Goal: a band gap of 3.524 eV for Al3InO6 (R3), within 0.020 eV, by varying the biaxial strain in the (0001) plane. All runs use PBEsol in GPAW 26.7.0. Each run must use one of the following settings: 0, +0.8, +1.6 and +2.4 %.

Starting at +2.4 %, the result is 3.273 eV. The first run used an end of the available range and gave a value below the target. Only settings on one side remain, so +0.8 % is run next. It gives 3.535 eV. This is within the tolerance, so the search ends. By interpolation, the setting for exactly 3.524 eV is about +0.867 %.